For CaZn2P2 (P-3m1), the biaxial strain in the (0001) plane is sought at which the mean nearest-neighbour distance equals 2.511 Å to within 0.004 Å. The runs were made in UPET with PET-MAD-S 1.6. The runs are limited to -2, -1, 0, +1 and +2 %, and no other settings can be calculated.

A first run was made at 0 %, giving 2.527 Å. With the value so far being too high, the search is moved towards -2 %, because stretching a crystal usually moves its atoms apart. This run gives 2.493 Å. Drawing a straight line through the last two results gives about -0.9 % for the target. At -1 %, the nearest setting available, 2.510 Å was found. As the target is reached within the tolerance, the search is stopped. Three runs were made in all.

For reference, the runs are tabulated below in the sequence in which they were performed.

| strain (%) | mean nearest-neighbour distance (Å) |
|---|---|
| 0 | 2.527 |
| -2 | 2.493 |
| -1 | 2.510 |